## Setting the density of Ba2ZrRuO6 (P4/mmm) by adjusting the pressure

Using r2SCAN in the unnamed code, we look for the pressure that brings the density of Ba2ZrRuO6 (P4/mmm) to 6.775 g/cm³, within 0.010 g/cm³. Only the settings 0, 1.5, 3, 4.5 and 6 GPa are available for runs.

The first run, at 0 GPa, gives 6.719 g/cm³.

As pressure raises the density, and the result so far is too low, 3 GPa is tried next. It yields 6.834 g/cm³.

The linear estimate based on the last two results is about 1.5 GPa, so the next run is at 1.5 GPa, the nearest available setting. It gives 6.778 g/cm³.

That is close enough to the target of 6.775 g/cm³, and the search stops after three runs.